Finding the shear strain between [001] and [010] at which Al2Ga2AsP3 (Amm2) reaches a target minimum direct gap

For Al2Ga2AsP3 (Amm2), which shear strain between [001] and [010] brings the minimum direct gap to 1.28 eV, within 0.01 eV? We calculate it with PBEsol, using GPAW. Only 0, +1.8, +3.6 and +5.4 % are possible settings for a run here.

We start at +5.4 % and get 1.15 eV. The first run used a setting at the end of the range. Its result was too low. Only settings on one side remain. The next run uses +1.8 %. It gives 1.37 eV.

Fit a straight line to the last two results and the target lands at roughly +3.3 %. At +3.6 %, the nearest setting, we get 1.28 eV. The result matches 1.28 eV within the tolerance, which ends the search after three runs.